Using LDA in VASP 6.6.1, the formation energy is calculated for candidates from 14 crystals that contain indium in turn until one lies within 0.0900 eV/atom of -0.5812 eV/atom. The following values of the mean nearest-neighbour distance come from earlier calculations on the candidates.

```
candidate           mean nearest-neighbour distance (Å)
Li5InTeN2 (P4/mmm)                                 2.11
TaInGe2O6 (Fm-3m)                                  2.13
InHgS (P4/mmm)                                     2.70
Al5InSb6 (P31m)                                    2.66
NbIn2SbO8 (P2)                                     1.96
YInAg3Au (R3m)                                     2.85
InBiSeO2 (I4mm)                                    2.38
AlIn3Sb3As (R3m)                                   2.62
In4Se3 (Pnnm)                                      2.70
YSc6InN8 (Pm)                                      2.20
In4AsP3 (Pmm2)                                     2.54
In4SeS3 (Pm)                                       2.53
ScInO3 (R-3)                                       2.06
LiInAuSn (F-43m)                                   2.93
```

The choice is guided by earlier results for crystals that contain indium: a higher formation energy is mostly found where the mean nearest-neighbour distance is larger.

YSc6InN8 is calculated first and gives -1.9683 eV/atom. To bring the value up, Al5InSb6 is calculated next, with a larger mean nearest-neighbour distance of 2.66 Å. It yields -0.1228 eV/atom. On a linear estimate, the target corresponds to a mean nearest-neighbour distance of about 2.55 Å. Among the candidates not yet tried, In4AsP3 is closest with 2.54 Å. Its result is -0.2099 eV/atom. The result is too high, so the next candidate has a smaller mean nearest-neighbour distance: InBiSeO2, at 2.38 Å. It gives -1.1991 eV/atom. Fitting a straight line to the last two points gives a target mean nearest-neighbour distance near 2.48 Å. In4SeS3, with 2.53 Å, is the nearest candidate left and gives -0.5761 eV/atom. The result matches the target of -0.5812 eV/atom within the tolerance, so this crystal is the one sought.